At which pressure does the maximum atomic spin moment of K4VBiCl12 (R-3m) come to 0.726 μB, give or take 0.010 μB? We answer this with PBEsol runs in GPAW. The available settings are limited to 0, 1.5, 3 and 6 GPa, and the answer must be sought among these.

We started at 6 GPa and got 0.835 μB. Since the first run already used an extreme setting and its value was too high, the search can only move one way. 1.5 GPa is next and gives 0.728 μB. This falls within the tolerance of the target, and the search ends after two runs.